# Searching films that contain gallium for a target surface energy

Among 10 films that contain gallium, we seek one with a surface energy of 0.471 J/m², allowing a deviation of 0.020 J/m². Each candidate is calculated separately with PBE, using VASP. The following table lists the candidates together with their mean nearest-neighbour distance, which earlier calculations had already provided.

\begin{tabular}{lrrr}
\hline
candidate & crystal structure & film & mean nearest-neighbour distance (Å) \\
\hline
GaIn4Sb5(010) & Cm & 7.0 Å & 2.8002 \\
GaInCu2O4(11-20) & P-3m1 & 4.8 Å & 1.8841 \\
Ga3InAs4(010) & Cm & 8.3 Å & 2.4880 \\
GaP(10-10) & wurtzite & 10.1 Å & 2.3376 \\
Ga2In3As4P(11-20) & R3m & 4.2 Å & 2.4861 \\
Ga2AsN(11-20) & R3m & 3.6 Å & 2.0121 \\
GaAlP2(11-20) & R3m & 3.9 Å & 2.3017 \\
GaIn2As2P(100) & Imm2 & 8.4 Å & 2.4803 \\
GaAlN2(10-10) & R-3m & 5.1 Å & 1.8344 \\
Al2Ga3As5(11-20) & R3m & 8.1 Å & 2.4655 \\
\hline
\end{tabular}

In earlier results for films that contain gallium, a lower surface energy mostly appears together with a larger mean nearest-neighbour distance, and the search used this relation to decide which candidates to calculate.

1. For Ga2In3As4P(11-20), the first crystal tried, the result is 0.376 J/m².
2. The result is too low. A crystal with a smaller mean nearest-neighbour distance is chosen next, namely Al2Ga3As5(11-20), with 2.4655 Å, and the calculation gives 0.611 J/m².
3. The result is too high. A crystal with a larger mean nearest-neighbour distance is chosen next, namely GaIn2As2P(100), with 2.4803 Å, and the calculation gives 0.470 J/m².

This crystal is therefore the one the search was looking for, found after three runs.